It is asked which of 13 films with (001) faces has a surface energy of 1.54 J/m², within 0.10 J/m². The surface energy is calculated with PW91 in SIESTA 5.4.2 for one candidate at a time.

Values of the mean nearest-neighbour distance are available from earlier calculations for all candidates and are summarised in the following table.

```
candidate     crystal structure    film  mean nearest-neighbour distance (Å)
PtSi(001)                  Pnma  12.0 Å                               2.4342
WMo2(001)                  Fmmm   6.7 Å                               2.6875
ZnS2(001)                  Pa-3   6.0 Å                               2.2313
NiSi(001)                 P2_13   8.9 Å                               2.3394
Mg2ZnO3(001)               Immm  13.6 Å                               2.0876
Cr3S4(001)                 C2/m  16.2 Å                               2.3303
OsO2(001)                rutile  11.2 Å                               1.9312
NiCu2(001)               I4/mmm   5.3 Å                               2.4855
Cu(001)                     fcc   8.9 Å                               2.5335
TiW4(001)                  C2/m   8.2 Å                               2.6145
TiO2(001)              P4_2/mnm   5.9 Å                               1.8019
MgO(001)              rock salt   8.4 Å                               2.1266
BaO2(001)                I4/mmm  13.8 Å                               1.9114
```

For films with (001) faces, a larger mean nearest-neighbour distance has mostly been found to go with a higher surface energy in earlier results, and the choice of the next candidate is guided accordingly. The first candidate is BaO2(001), for which a surface energy of 0.27 J/m² is obtained. Since the value falls short of the target, a candidate with a larger mean nearest-neighbour distance is chosen, namely ZnS2(001) (2.2313 Å). The calculation yields 0.24 J/m². The result for ZnS2(001) moved away from the target, contrary to the rule of thumb, so the mean nearest-neighbour distance evidently does not account for everything. The search is continued. A crystal with a larger mean nearest-neighbour distance is needed because the last value is too low. The choice falls on TiW4(001) (mean nearest-neighbour distance 2.6145 Å), which gives 3.85 J/m². A straight line through the last two points meets the target at a mean nearest-neighbour distance of about 2.3693 Å. The candidate nearest to this among those left is NiSi(001) (2.3394 Å), which gives 0.95 J/m². If the last two results are joined by a straight line, the target corresponds to a mean nearest-neighbour distance of about 2.3954 Å. Among the remaining crystals, PtSi(001), at 2.4342 Å, lies nearest. It yields 1.53 J/m². Since this value lies within the tolerance, the crystal is identified as the one that was sought, five runs having been made in all.